### Target volume per atom for Ta2VC3 (Immm): a search over biaxial strain in the (001) plane

The question addressed is which biaxial strain in the (001) plane gives Ta2VC3 (Immm) a volume per atom of 10.9 Å³ to within 0.1 Å³. The answer comes from a series of PBE calculations in CP2K 2026.2. Calculations are limited to a fixed set of settings, namely -2.4, -1.2, 0, +1.2 and +2.4 %.

The initial run is made at 0 % and returns 10.5 Å³. The latest result is too low. The next setting is taken from the side indicated by the fact that stretching a crystal usually gives it more volume, so the search proceeds to +1.2 %, where the value is 10.7 Å³. The linear estimate from the last two runs is about +2.4 %. Taking the nearest available setting, +2.4 %, the calculation gives 10.9 Å³. The value is close enough to the target, and the workflow ends the search at this point.